For HgSe (zinc blende), I'm looking for the share of Se replaced by S that gives a lattice parameter a of 6.0249 Å ± 0.0100 Å, using LDA in VASP 6.6.1. The settings we could run are 0, 25, 50, 75 and 100 %. Nothing in between was computed.

Run 1 at 75 % comes out at 5.8980 Å. Below target. To see which way to go, the next run is at 25 %, with 6.0232 Å. That is within the tolerance, so the search stops here.